Setting the volume per atom of YNi2B2C (I4/mmm) through control of biaxial strain in the (001) plane

This section determines the biaxial strain in the (001) plane at which the volume per atom of YNi2B2C (I4/mmm) reaches 11.09 Å³, within 0.02 Å³. The answer is obtained from PBE calculations in VASP 6.6.1. The available runs are restricted to the settings -2, -1, 0, +1 and +2 %.

A first calculation at 0 % gives 10.90 Å³. As the current value is too low and stretching a crystal usually gives it more volume, the search moves to +2 %. The result there is 11.08 Å³. This meets the target within the tolerance, and the search is concluded.